The aim is to find the biaxial strain in the (0001) plane at which Hf2Si3C5 (R3m) has a minimum direct gap of 0.889 eV, within 0.020 eV. Method: PBE in CP2K. Runs are possible only at the following settings: 0, +1, +2 and +3 %.

The first run, at 0 %, gives 0.765 eV.

Starting at the extreme setting left a value that is too low. Every remaining setting lies on one side. The next run uses +1 % and gives 0.881 eV.

The result lies within the tolerance, so no further run is needed.